## Finding the strain along [11-20] under uniaxial stress that gives MgAl2C2 (P-3m1) a chosen Young's modulus

In this part I wanted to find out at which strain along [11-20] under uniaxial stress the Young's modulus of MgAl2C2 (P-3m1) reaches 229.8 GPa, within 0.7 GPa. To answer this I ran calculations with PBEsol in Quantum ESPRESSO. Runs were possible only at -1, 0, +1 and +2 %, so I had to choose from these values.

My first run, at 0 %, gave 231.8 GPa. The value was above the target, but with only one run I did not know in which direction to change the setting. I therefore tried -1 % next and got 235.3 GPa. The straight line through the two most recent points meets the target at about +0.6 %, so I chose +1 % as the nearest possible setting. This gave 228.4 GPa. My search ended without a suitable setting. The target of 229.8 GPa falls between the results of 0 % and +1 %, and since these are neighbours, there is nothing in between to try. The closest result is 228.4 GPa, for +1 %. Interpolating linearly, I would expect the target at about +0.6 %.